# A target electron affinity: choosing among films that contain magnesium

Here the search runs over crystals, not settings: 10 films that contain magnesium, each calculated in turn with PBE in the unnamed code, until one has an electron affinity of 3.64 eV within 0.08 eV. The table below lists the band gap of every candidate, taken from earlier calculations.

```
candidate,crystal structure,film,band gap (eV)
MgZn3CdGeO6(10-10),–,"10 Å, Ge at the surface",1.42
MgSnO3(11-20),R-3,10.7 Å,1.31
MgZnO2(11-20),P3m1,8.2 Å,2.10
MgZn2CdO4(110),Amm2,7.7 Å,0.66
MgZn2Te3(11-20),P3m1,6.7 Å,1.90
MgZn3Cd2O6(10-10),P31m,5.1 Å,1.42
MgO(110),rock salt,14.9 Å,2.12
Mg3ZnO4(11-20),R-3m,7.6 Å,1.30
Mg4TeSe3(11-20),R3m,4.3 Å,2.90
Na4MgTe2Cl2(100),I4/mmm,5.9 Å,2.03
```

Among films that contain magnesium, a larger band gap mostly goes with a smaller electron affinity, according to earlier results. This helps us choose.

1. Candidate one is MgSnO3(11-20), and its electron affinity is 5.43 eV.
2. Since the value is too high, the next candidate has a larger band gap: Mg4TeSe3(11-20) with 2.90 eV, giving 3.24 eV.
3. Since the value is too low, the next candidate has a smaller band gap: MgZnO2(11-20) with 2.10 eV, giving 3.61 eV.

So this is the crystal we wanted, found after three runs.